We calculate the minimum direct gap of 13 crystals with the spinel structure one by one with PBE in SIESTA until one reaches 1.39 eV within 0.10 eV. The mean atomic mass of each candidate is already known and appears in the following table.

| candidate | mean atomic mass (u) |
|---|---|
| ZnAl2S4 | 35.4 |
| MgRh2O4 | 42.0 |
| K2MoO4 | 34.0 |
| Rb2MoO4 | 47.3 |
| Al2CdSe4 | 68.9 |
| MgIn2O4 | 45.4 |
| CdAl2O4 | 32.9 |
| MgSc2O4 | 25.5 |
| HgAl2Se4 | 81.5 |
| Ga2CdO4 | 45.1 |
| Li2MoO4 | 24.8 |
| Na2MoO4 | 29.4 |
| CaRh2O4 | 44.3 |

The choice follows a trend from earlier results for crystals with the spinel structure: where the mean atomic mass is higher, the minimum direct gap is mostly smaller. The first candidate is Rb2MoO4, and its minimum direct gap comes out as 4.33 eV. The value exceeds the target, so we move to HgAl2Se4, whose mean atomic mass of 81.5 u is higher. It gives 0.66 eV. From a linear estimate through the last two results, the target lies at a mean atomic mass of about 74.7 u. The closest remaining crystal, Al2CdSe4 (68.9 u), gives 1.39 eV. The value lies within the tolerance, so this is the crystal in question and no further candidates need checking.